**Screening films with (110) faces for a chosen ionisation energy**

Which of 12 films with (110) faces has an ionisation energy of 4.91 eV, within 0.09 eV? To answer this, we calculate the ionisation energy of one candidate after another with r2SCAN in the unnamed plane-wave code.

The table below lists the band gap of the candidates, as obtained in earlier calculations.

| candidate | crystal structure | film | band gap (eV) |
|---|---|---|---|
| Y2Si2O7(110) | C2/m | 10.8 Å | 4.857 |
| MgSiP2(110) | I-42d | 8.1 Å | 1.311 |
| Rb2Se(110) | antifluorite | 5.7 Å | 2.049 |
| Mg2SbN3(110) | Cmc2_1 | 5.1 Å | 1.096 |
| GaAlSb2(110) | I-42d | 8.7 Å | 0.940 |
| Cs4TlCl5(110) | I4 | 7.6 Å | 4.484 |
| TaC(110) | zinc blende | 6.8 Å | 0.284 |
| AgGaS2(110) | – | 8 Å, S at the surface | 2.066 |
| BAs(110) | zinc blende | 8.5 Å | 0.696 |
| SrCl2(110) | fluorite | 12.2 Å | 5.292 |
| MgO(110) | rock salt | 22.3 Å | 2.760 |
| Cs2SiF6(110) | Fm-3m | 6.3 Å | 7.401 |

Among films with (110) faces, a larger band gap has mostly gone together with a higher ionisation energy in earlier results. We use this tendency to choose among the candidates.

We begin with SrCl2(110), for which the calculation gives 6.43 eV. The result exceeds the target. We therefore turn to AgGaS2(110), whose band gap is smaller at 2.066 eV, and obtain 6.18 eV. As the result is too high, we proceed to TaC(110), whose band gap of 0.284 eV is smaller. The calculation gives 4.33 eV. Assuming a straight-line relation between the last two results, we arrive at a band gap of about 0.843 eV. Taking GaAlSb2(110), at 0.940 eV the nearest remaining, we find 4.93 eV. With 4.93 eV, GaAlSb2(110) meets the target of 4.91 eV. The search required four runs.